Biaxial strain in the (001) plane and the density of In3Co (P4_2/mnm)

Calculations with PET-OMAD-S in UPET are used to determine the biaxial strain in the (001) plane at which In3Co (P4_2/mnm) has a density of 8.29 g/cm³, within 0.01 g/cm³. Calculations are available only at -1.5, -0.75, 0, +0.75 and +1.5 %, so the question can be answered only for these settings.

Starting at 0 %, the calculation returns 8.34 g/cm³. As the result is too high and stretching a crystal usually lowers its density, the search moves to +1.5 %. That run gives 8.24 g/cm³. A linear estimate based on the last two results gives about +0.75 %. At +0.75 %, the nearest available setting, the value is 8.29 g/cm³. Since the target of 8.29 g/cm³ is met within the tolerance, the search stops here.